Finding the pressure that gives Ti2MoN3 (P-3m1) a chosen volume per atom

I tried to determine the pressure at which Ti2MoN3 (P-3m1) reaches a volume per atom of 9.48 Å³, allowing a deviation of 0.01 Å³. All runs were done with WC in SIESTA. Runs were possible only at 0, 1.5, 3 and 4.5 GPa, so I had to choose from these values.

For a starting point I chose 1.5 GPa. This gave 9.53 Å³.

Because pressure lowers the volume per atom, and my value was too high, I tried 3 GPa next and obtained 9.48 Å³. That is close enough to the target of 9.48 Å³, and the search ended after two runs.